Out of 12 films that contain silicon we seek one whose work function is 4.51 eV to within 0.04 eV, computing the work function for one candidate at a time with PBEsol in VASP. Earlier calculations give the mean nearest-neighbour distance for every candidate, as the following table shows.

| candidate | crystal structure | film | mean nearest-neighbour distance (Å) |
|---|---|---|---|
| Ta2Pt6Si3Ge(100) | – | 7 Å, Ta at the surface | 2.4776 |
| Ni2Si(001) | Pnma | 10.5 Å | 2.2879 |
| HfVNiSi2(100) | I-4m2 | 3.7 Å | 2.3958 |
| Ta2WSi6(001) | C222 | 19.6 Å | 2.5465 |
| CoSi2(110) | – | 9 Å, Si at the surface | 2.2865 |
| NiSi(110) | Pmmn | 8.8 Å | 2.2988 |
| VCrSi4(0001) | – | 8 Å, Cr at the surface | 2.4180 |
| HfNiSi2(100) | Pmn2_1 | 5.7 Å | 2.4272 |
| ZrPtSi(110) | half-Heusler | 6.4 Å | 2.5283 |
| NiPdSi2(110) | Pmm2 | 6.8 Å | 2.3540 |
| TiPtSi2(100) | Pmn2_1 | 6.0 Å | 2.4867 |
| Si7C(11-20) | R3m | 9.1 Å | 2.1637 |

A guide for the search comes from earlier results for films that contain silicon. Within this group, a larger mean nearest-neighbour distance mostly goes with a smaller work function. The first run is for NiSi(110) and gives 4.86 eV. The value is too high. We move to a larger mean nearest-neighbour distance and take VCrSi4(0001) (2.4180 Å), which gives 4.52 eV. The deviation is within the tolerance. The crystal sought has therefore been found after two runs.